Among 9 crystals of space group C2/m, which one has a volume per atom of 12.5 Å³ (within 0.4 Å³)? We compute candidates singly with PET-OMat-S in UPET. The candidates and their known mean atomic masses:

| candidate | mean atomic mass (u) |
|---|---|
| Zr5SnN6 | 54.9 |
| FeCo2Pd | 70.0 |
| LaFe2Ir2As12 | 90.2 |
| FeNi2B3 | 34.3 |
| FeMoB8 | 23.8 |
| Fe3Te4 | 96.8 |
| Nb3Mo2N5 | 54.1 |
| Hf4CoIr7 | 176.5 |
| CaC2 | 21.4 |

Among crystals of space group C2/m, a higher mean atomic mass mostly goes with a larger volume per atom, according to earlier results. This guides our choice of candidates. The first candidate is Nb3Mo2N5, and its volume per atom comes out as 10.7 Å³. Too low, so we turn to a higher mean atomic mass and pick FeCo2Pd (70.0 u). The result is 12.6 Å³. The result satisfies the target 12.5 Å³, so the search ends here. It takes two runs.